### Search over biaxial strain in the (111) plane for a target mean nearest-neighbour distance in PbS (rock salt)

Sought here is the biaxial strain in the (111) plane that gives PbS (rock salt) a mean nearest-neighbour distance of 2.935 Å within 0.002 Å. The values come from PBEsol in the unnamed code. Sampling is restricted to -2, -1, 0, +1 and +2 %, with nothing in between.

A first calculation at 0 % returns 2.951 Å. It is known that stretching a crystal usually moves its atoms apart. With the current value too high, that points to −2 %, and the run there gives 2.934 Å. This falls within the tolerance, so the search for 2.935 Å ends with two runs.